The aim is a crystal among 13 crystals that contain phosphorus whose band gap is 0.772 eV, within 0.100 eV. The band gap is obtained with r2SCAN in the unnamed plane-wave code for one candidate after another.

Below, each candidate is listed with its known mean atomic mass.

\begin{tabular}{lr}
\hline
candidate & mean atomic mass (u) \\
\hline
Ga6Sb2As3P (P3m1) & 76 \\
TaPO4 (Cmmm) & 46 \\
AlGa4P5 (I-4m2) & 46 \\
Al3GaSb3P (Pm) & 68 \\
Zn2GaPN4 (I-4) & 36 \\
AlB3As2P2 (R3m) & 34 \\
Hf3Sn3P5N3 (P-6) & 78 \\
TaNbP2O10 (Pm) & 35 \\
B4AsP3 (Cm) & 26 \\
AlGa3SbP3 (Pmm2) & 56 \\
GaIn5BiP5 (Pmm2) & 84 \\
Ga4P3N (R3m) & 48 \\
Ga3As2PO12 (C2) & 32 \\
\hline
\end{tabular}

The choice among crystals that contain phosphorus is guided by earlier results. Within crystals that contain phosphorus, a higher mean atomic mass mostly comes with a smaller band gap.

1. AlGa4P5 comes first and gives a band gap of 1.853 eV.
2. The target lies below this value, so AlGa3SbP3, at a higher mean atomic mass of 56 u, is calculated next: 1.040 eV.
3. With the value too high, the next candidate is Al3GaSb3P, with a higher mean atomic mass (68 u). It yields 0.757 eV.

This is the crystal sought. The search took three runs.